Screening crystals that contain potassium by volume per atom

Which of 15 crystals that contain potassium gives a volume per atom of 15.967 Å³? We accept results within 0.900 Å³. Calculations use r2SCAN in VASP 6.6.1, one candidate at a time.

Known values of mean atomic mass for the candidates:

```
candidate      structure  mean atomic mass (u)
K2IrF6             P-3m1                 42.71
KO2               I4/mmm                 23.70
KBrO3             P2_1/m                 33.40
CsKPtC2             P2/m                 78.22
CsKCl2              R-3m                 60.73
K2AgP               Cmcm                 54.26
KAs2         cubic Laves                 62.98
KTaCu2Se4           Ama2                 82.88
K2AgF4            I4/mmm                 37.44
KTl2AsO4           I-42m                 73.35
K2SrC2O6            R-3m                 25.98
KBaI3                R-3                111.43
K2CO3           P6_3/mmc                 23.03
Rb2KAsCl3F3         Fmm2                 44.83
KIO3                  P1                 42.80
```

Among crystals that contain potassium, a higher mean atomic mass mostly goes with a larger volume per atom. This comes from earlier results. It helps us pick the next candidate.

The first candidate is CsKCl2. Its volume per atom comes out as 36.584 Å³. Too high. We move to a lower mean atomic mass and try K2CO3 (23.03 u). The result is 16.256 Å³. The result is close enough to the target. So this crystal is the one we wanted.